For Ti2Ta2Si3Ge (Pmm2) we seek the biaxial strain in the (001) plane that brings its mean nearest-neighbour distance to 2.5973 Å, allowing a tolerance of 0.0030 Å. The calculations are run with PBEsol in VASP. We are restricted to the settings 0, +1.2, +2.4 and +3.6 %, since runs are possible at these and at no others.

A first calculation at 0 % yields 2.5749 Å. It is known that stretching a crystal usually moves its atoms apart. With the present result too low, that points us towards +2.4 %, and the calculation there gives 2.6197 Å.

A straight line through the last two runs reaches the target at about +1.2 %. The nearest available setting is +1.2 %, which gives 2.5971 Å. This is within the tolerance, so the search stops here.

The runs described above are listed in the table below, in the order in which they were carried out.

| strain (%) | mean nearest-neighbour distance (Å) |
|---|---|
| 0 | 2.5749 |
| 2.4 | 2.6197 |
| 1.2 | 2.5971 |